This search looks among 11 crystals of three elements for a Debye temperature of 159.46 K within 20.00 K. Each candidate is calculated in turn with PET-OMAD-S in UPET. From earlier calculations, mean nearest-neighbour distance is already known for each candidate:

```
candidate  structure  mean nearest-neighbour distance (Å)
Ta5NbC3         P31m                               2.1772
Mo2Si5C7         R3m                               1.9082
Al4Co3Os       Im-3m                               2.4911
CdZnS2          P3m1                               2.3726
Sc3TiN4        Pm-3m                               2.1947
In4BiP3        P-43m                               2.6106
Ta2NbN3         Imm2                               2.2078
Al4As3P         Amm2                               2.4158
TiAlAg2         P4mm                               2.7797
K4ZnAs2         R-3m                               2.8941
Pt2TeS          Fmmm                               2.4314
```

For crystals of three elements, earlier results indicate that Debye temperature mostly falls where mean nearest-neighbour distance is larger. The search uses this to pick candidates.

For the first candidate, In4BiP3, the Debye temperature comes out at 222.74 K. Since the result is too high, TiAlAg2 is chosen next for its larger mean nearest-neighbour distance of 2.7797 Å, and it gives 317.85 K. Against the rule of thumb, TiAlAg2 lands further from the target, which shows that mean nearest-neighbour distance alone does not decide. The search continues. Since the result is too high, K4ZnAs2 is chosen next for its larger mean nearest-neighbour distance of 2.8941 Å, and it gives 161.75 K. That matches 159.46 K closely enough, so the search stops after three runs.